Which of 9 crystals that contain arsenic has a mean nearest-neighbour distance of 1.87 Å, within 0.01 Å? We calculate the mean nearest-neighbour distance with HSE06 in VASP, one candidate at a time.

The table below gives the known mean atomic mass of each candidate.

| candidate | structure | mean atomic mass (u) |
|---|---|---|
| GaAlAs2 | P3m1 | 62 |
| Al4GaAs3P2 | Imm2 | 46 |
| Mg4ZnHgAs4 | P3m1 | 66 |
| Zn4Ge2SnPbAs8 | C2 | 83 |
| CuAsN2 | I-42d | 42 |
| Al2SbAs | P-3m1 | 63 |
| MgGeAs2 | I-42d | 62 |
| Ga2CdGeAs4 | I-42m | 78 |
| Ga4BiAs3 | P-43m | 89 |

We can lean on earlier results for crystals that contain arsenic. In those, crystals with a higher mean atomic mass mostly had a larger mean nearest-neighbour distance. The choice follows this trend.

1. First up is Mg4ZnHgAs4, with a mean nearest-neighbour distance of 2.67 Å.
2. This is too high, so we go to a crystal with a lower mean atomic mass. That is CuAsN2, with 42 u. Its result is 1.87 Å.

It meets the target within the tolerance. We have found our crystal.